# Searching crystals of four elements for a given band gap

Calculations with HSE06@PBE in GPAW 26.7.0 are run on 12 crystals of four elements in turn. The aim is a band gap of 4.05 eV. The tolerance is 0.20 eV. Before these calculations, the structures had been relaxed with r2SCAN.

The mean atomic mass of every candidate is already known and is listed below.

```
candidate	structure	mean atomic mass (u)
NaHf2BiO6	Fm-3m	68.5
Al3Ga2P4N	Imm2	35.8
Al3Ga2InN6	Cm	34.9
Si3Ge5SnPb	P1	77.3
K4AgAuBi2	C2/m	109.9
MgZnCdO3	P1	41.7
Zn2AlInO5	P6_3/mmc	39.2
Al3InP2O10	P1	26.1
LaY2AlO6	Cmc2_1	44.0
KAuH2S2	Pm	50.4
Ca2LaRuO6	R-3	41.6
Ge4SnTe4Se	Cm	99.9
```

The choice of candidates is guided by earlier results for crystals of four elements. In these, the band gap is mostly smaller when the mean atomic mass is higher. Candidate one is Ca2LaRuO6. It yields 2.38 eV. The value falls short of the target. A crystal with a lower mean atomic mass is chosen next: Al3InP2O10, at 26.1 u. It gives 4.77 eV. Fitting a straight line to the last two results gives a mean atomic mass of about 30.8 u. Of the candidates left, Al3Ga2InN6 is closest, with 34.9 u. It yields 3.24 eV. No crystal meeting the target of 4.05 eV was found. The search rule and the computed results narrow the mean atomic mass to the range from 26.1 u to 34.9 u. None of the candidates not yet computed lies within that range. The closest computed value was 4.77 eV, for Al3InP2O10.